The question considered here is which biaxial strain in the (0001) plane brings the mean nearest-neighbour distance of Ga3InSe3S (P3m1) to 2.480 Å, to within 0.002 Å. It is answered by calculations in VASP with PBE+D3(BJ). Runs were possible at -2, -1, 0, +1 and +2 % only, and the discussion below is confined to these settings.

Beginning at 0 %, the first run returns 2.490 Å. At −1 %, the calculation gives 2.481 Å. This setting was selected because the preceding value was too high and because stretching a crystal usually moves its atoms apart. The deviation from the target is within the tolerance. The search is accordingly complete after two runs.